The aim is to find, among 11 crystals of space group P-1 that contain oxygen, one with a mean nearest-neighbour distance of 2.10 Å (tolerance 0.03 Å). Each candidate is calculated in turn with PBE in VASP. Listed below is the mean atomic mass of each candidate, already known:

```
candidate,mean atomic mass (u)
HfSiGeSnO8,43.83
Na4SeO5,25.09
SrAs2H4O8,24.63
Na2CuW2O8,46.55
MgAs2H4O8,20.41
Ag2CO3,45.96
CaAs2H4O8,21.46
Ta4AgBiO12,68.48
Y2TaNbO8,48.30
Bi3SbO7,78.24
Li3GaMo2As2O14,29.83
```

Among crystals of space group P-1 that contain oxygen, a higher mean atomic mass has mostly gone with a larger mean nearest-neighbour distance in earlier results. The choice follows this.

First up is MgAs2H4O8: 1.35 Å. Since the value is too low, we pick Ta4AgBiO12 with its higher mean atomic mass (68.48 u) and obtain 1.91 Å. Below the target, hence Bi3SbO7 next, whose mean atomic mass of 78.24 u is higher. Result: 2.09 Å. The search ends with Bi3SbO7: 2.09 Å, after three runs.